We look for the biaxial strain in the (100) plane that brings the band gap of SnSiO4 (Cmmm) to 4.5 eV, to within 0.1 eV, with HSE06@PBE calculations run in GPAW. The calculations use structures relaxed previously with PBEsol. Only -4.5, -3, -1.5 and 0 % are available as settings for the runs.

A first calculation at -4.5 % yields 4.8 eV. Since the first run, at an extreme setting, came out too high, the search can only move in one direction. -1.5 % is next and yields 4.3 eV. A straight line through the last two runs reaches the target near -2.7 %. The nearest available setting is -3 %, which gives 4.5 eV. The result is close enough to 4.5 eV, and the search ends here.